Among 10 crystals of space group Imm2, the aim is to find a crystal with a transverse speed of sound of 1.52 km/s, within 0.10 km/s. The calculations use PET-OMAD-S in UPET and treat one candidate at a time.

Earlier calculations give the following mean nearest-neighbour distance for each of the candidates.

```json
[
  {"candidate": "GaIn2AsN2", "mean nearest-neighbour distance (Å)": 2.164},
  {"candidate": "HfTaVC3", "mean nearest-neighbour distance (Å)": 2.166},
  {"candidate": "Ge4Sn2Pb3C", "mean nearest-neighbour distance (Å)": 2.577},
  {"candidate": "Al3AsPN", "mean nearest-neighbour distance (Å)": 2.182},
  {"candidate": "Hg5TeSe4", "mean nearest-neighbour distance (Å)": 2.662},
  {"candidate": "In3BiTe4Se2", "mean nearest-neighbour distance (Å)": 2.977},
  {"candidate": "W5MoN6", "mean nearest-neighbour distance (Å)": 2.169},
  {"candidate": "Cd4HgTe3Se2", "mean nearest-neighbour distance (Å)": 2.730},
  {"candidate": "Ti2SiC", "mean nearest-neighbour distance (Å)": 2.124},
  {"candidate": "Cd5TeSe4", "mean nearest-neighbour distance (Å)": 2.649}
]
```

Since earlier results for crystals of space group Imm2 show that those with a larger mean nearest-neighbour distance mostly have a lower transverse speed of sound, the mean nearest-neighbour distance of each candidate offered a guide to where its transverse speed of sound would lie.

The search starts with In3BiTe4Se2, which gives a transverse speed of sound of 1.36 km/s. The result lies below the target. The next candidate therefore has a smaller mean nearest-neighbour distance: Cd4HgTe3Se2, at 2.730 Å, which gives 1.50 km/s. The search ends here, as this crystal is the one that was looked for.